### In-plane stress of Sc3GaO6 (R3) as a function of biaxial strain in the (11-20) plane

The question is which biaxial strain in the (11-20) plane gives Sc3GaO6 (R3) an in-plane stress of 7.078 GPa, allowing 0.900 GPa. It is settled by PBEsol calculations in VASP. Runs exist for -3, -1.5, +1.5 and +3 % only.

At +1.5 %, the starting point, the result is 4.051 GPa. The value so far is too low. Since more stretching needs more tensile stress, the next setting is +3 %, on the side this points to. It gives 7.654 GPa. With that, the result lies within the tolerance, and the search stops after two runs.